I sought the thickness of a hydrogen-capped film with (110) faces at which the ionisation energy of SiC (zinc blende) reaches 5.667 eV within 0.005 eV, using HSE06@PBE calculations in GPAW. Before these calculations, I had relaxed all structures with PBE. Calculations can be carried out only at the following settings: 6.2, 9.2, 12.3 and 15.4 Å.

The initial calculation at 15.4 Å resulted in 5.654 eV. My first run, at an end of the range of settings, fell short of the target. With every remaining setting on one side of it, I continued with 12.3 Å and obtained 5.666 eV. The result agrees with the target within the tolerance, and the search was complete after two runs.